Maximum zone-centre phonon frequency without LO shift among crystals of space group P3m1 that contain nitrogen

Among 13 crystals of space group P3m1 that contain nitrogen, one with a maximum zone-centre phonon frequency without LO shift of 945.37 cm⁻¹, within 20.00 cm⁻¹, was sought. Candidates were calculated one after another with PET-OMAD-S, using UPET 0.3.1. The following table gives the known mean atomic mass of each candidate.

```
candidate   mean atomic mass (u)
BSbN2                       40.1
Al2GaInN4                   36.8
Ga2In3BN6                   48.2
B3AsPN                      25.4
Al3GaP2N2                   30.1
Zr2VCN2                     45.6
Ti2Ta2CN                    80.6
AlGa2In3N6                  49.6
NbVCN                       42.5
ScAl2InN4                   33.7
CsAu3IN                    144.1
ScInN2                      46.9
Zr2Ta2CN                    95.1
```

In earlier results for crystals of space group P3m1 that contain nitrogen, those with a higher mean atomic mass tended to have a lower maximum zone-centre phonon frequency without LO shift. Candidates were chosen with this in mind.

The calculation for BSbN2, the starting candidate, gave 828.09 cm⁻¹. Since the value fell short of the target, the next candidate was B3AsPN, with a lower mean atomic mass of 25.4 u. Its result was 954.20 cm⁻¹. This was the crystal sought, and the search ended after two runs.